The workflow calculates the maximum gap near the Fermi level of 14 aluminium-doped crystals that contain nitrogen, one at a time. It stops when a result lies within 0.100 eV of 2.461 eV. The calculations use PBEsol in VASP.

The table below gives the known change in volume per atom of each candidate. The values are taken from earlier calculations.

```json
[
  {"candidate": "Si2N2O", "crystal structure": "Cmc2_1", "defect": "Al-doped, cell of 30 atoms", "change in volume (%)": 2.2},
  {"candidate": "Ge3N4", "crystal structure": "P6_3/m", "defect": "Al-doped, cell of 28 atoms", "change in volume (%)": 0.4},
  {"candidate": "Si5GeN8", "crystal structure": "Pm", "defect": "Al-doped, cell of 28 atoms", "change in volume (%)": 1.7},
  {"candidate": "ScGaInN3", "crystal structure": "P3m1", "defect": "Al-doped, cell of 24 atoms", "change in volume (%)": -0.9},
  {"candidate": "Sc4GaN5", "crystal structure": "R-3m", "defect": "Al-doped, cell of 40 atoms", "change in volume (%)": -0.5},
  {"candidate": "GaN", "crystal structure": "zinc blende", "defect": "Al-doped, cell of 32 atoms", "change in volume (%)": -0.5},
  {"candidate": "SiGeSnN4", "crystal structure": "I2_12_12_1", "defect": "Al-doped, cell of 28 atoms", "change in volume (%)": -2.1},
  {"candidate": "Si4GeSnN8", "crystal structure": "P1", "defect": "Al-doped, cell of 28 atoms", "change in volume (%)": 1.3},
  {"candidate": "Sc4InN5", "crystal structure": "I4/m", "defect": "Al-doped, cell of 40 atoms", "change in volume (%)": -1.7},
  {"candidate": "Sc2Ga3InN6", "crystal structure": "Pm", "defect": "Al-doped, cell of 24 atoms", "change in volume (%)": -0.9},
  {"candidate": "ZnSiN2", "crystal structure": "R3m", "defect": "Al-doped, cell of 28 atoms", "change in volume (%)": 0.3},
  {"candidate": "Sc5InN6", "crystal structure": "P2/m", "defect": "Al-doped, cell of 24 atoms", "change in volume (%)": -1.9},
  {"candidate": "Si2Ge3SnN8", "crystal structure": "R3m", "defect": "Al-doped, cell of 28 atoms", "change in volume (%)": 1.1},
  {"candidate": "Mg2SiSnN4", "crystal structure": "C2", "defect": "Al-doped, cell of 32 atoms", "change in volume (%)": 1.4}
]
```

The choice of candidates is guided by earlier results for aluminium-doped crystals that contain nitrogen. In these, the maximum gap near the Fermi level is mostly larger when the change in volume per atom is larger.

1. The search starts with Al-doped SiGeSnN4. The result is 1.782 eV.
2. The result lies below the target. The search moves to a larger change in volume per atom. The next candidate is Al-doped Sc4InN5, with -1.7 %. It yields 0.756 eV.
3. The rule of thumb fails for Al-doped Sc4InN5, whose result moved away from the target. This shows that the change in volume per atom does not explain everything. The search proceeds. Since the value is too low, the next crystal needs a larger change in volume per atom. Al-doped Ge3N4 has a change in volume per atom of 0.4 %. Its calculated value is 2.185 eV.
4. The last two results define a straight line in change in volume per atom. This line meets the target near 0.8 %. Al-doped Si2Ge3SnN8 is nearest to that, at 1.1 %, and gives 1.978 eV.
5. The result for Al-doped Si2Ge3SnN8 does not follow the rule of thumb. It lies further from the target. Other factors besides the change in volume per atom matter. Since the value is too low, the next crystal needs a larger change in volume per atom. Al-doped Si5GeN8 has a change in volume per atom of 1.7 %. Its calculated value is 3.800 eV.
6. A straight line through the last two results puts the target at a change in volume per atom of about 1.3 %. Among the remaining candidates, Al-doped Si4GeSnN8 comes nearest, at 1.3 %. It gives 2.522 eV.

The sought crystal has been found. No further candidates are checked.